We look for a crystal among 13 crystals that contain tellurium whose longitudinal speed of sound is 3.021 km/s, within 0.100 km/s. The longitudinal speed of sound is calculated with PET-OMAD-S, using UPET, for one candidate after the other.

The table below collects the volume per atom of the candidates, taken from earlier calculations.

| candidate | volume per atom (Å³) |
|---|---|
| MoTeS (F-43m) | 21.8 |
| Ca2Mg4Te3S3 (C2/m) | 23.5 |
| ZnCd4HgTe6 (Pm) | 33.2 |
| Mg2Zn4Te3S3 (Cm) | 24.8 |
| NbGaTe2 (P-3m1) | 24.2 |
| Zr8Te3SeN8 (Imm2) | 16.0 |
| Be2TeS (P-4m2) | 17.9 |
| Ge4PbTe2Se3 (R3m) | 24.7 |
| Cd2Sn2TeSe3 (P4/mmm) | 25.4 |
| Cd5Te4Se (I4/mmm) | 26.1 |
| Mg3Te2Se (P3m1) | 30.8 |
| Hf2Sn2TeS7 (Cm) | 23.8 |
| Hg6Te3Se2S (P3m1) | 31.1 |

In earlier results for crystals that contain tellurium, the volume per atom and the longitudinal speed of sound mostly move in opposite directions, so a larger volume per atom points to a lower longitudinal speed of sound. This guides the choice. The search starts with Ge4PbTe2Se3, which gives 2.862 km/s. Since the result is below the target, we look for a smaller volume per atom. Hf2Sn2TeS7, at 23.8 Å³, gives 3.507 km/s. The value lies above the target. We therefore choose a crystal with a larger volume per atom, namely NbGaTe2 (24.2 Å³), which gives 2.964 km/s. With a result this close to 3.021 km/s, this crystal is the answer, found after three runs.